The task is to find, among 10 crystals of space group P4/mmm that contain aluminium, a crystal whose Fermi velocity lies within 0.10 ×10⁵ m/s of 4.16 ×10⁵ m/s. Candidates are calculated one after the other with SCAN in VASP. Before these calculations, the structures were relaxed with PBEsol.

The mean atomic mass of each candidate is already known and is listed below.

```
candidate  mean atomic mass (u)
Al2CoPt                      77
Al2CoNi                      43
Sc2ZnAl                      46
Al2RhIr                      87
NbAlRh2                      81
NbAlRu2                      81
NbAlIr2                     126
NbAlCo2                      59
Mn2ZnAl                      51
ZnAlRe2                     116
```

Since earlier results for crystals of space group P4/mmm that contain aluminium show a higher mean atomic mass mostly going with a higher Fermi velocity, the mean atomic mass is used to guide the choice. NbAlIr2 is calculated first. Its Fermi velocity is 7.11 ×10⁵ m/s. This is above the target, and Al2CoPt is chosen next for its lower mean atomic mass of 77 u. It yields 7.57 ×10⁵ m/s. The result for Al2CoPt moved away from the target, against the rule of thumb, so the mean atomic mass is not all that counts. The search continues. With the value too high, a candidate with a lower mean atomic mass follows. Al2CoNi, whose mean atomic mass is 43 u, gives 4.14 ×10⁵ m/s. The search ends here, as this crystal is the one that was looked for.